At which thickness of a film with (110) faces does the mean nearest-neighbour distance of AlNi (CsCl type) reach 2.4829 Å, within 0.0010 Å? We answer this with calculations using PBE in Quantum ESPRESSO 7.5. The runs are limited to 6.1, 10.2, 14.3 and 18.4 Å.

We begin with 10.2 Å. This gives 2.4684 Å. This value is too low. One run does not show which way to go. So we make a second run at 14.3 Å. It gives 2.4783 Å. The result moved toward the target and stopped short. The next setting is 18.4 Å, further on. It yields 2.4833 Å. The result agrees with 2.4829 Å within the tolerance. The search ends after three runs.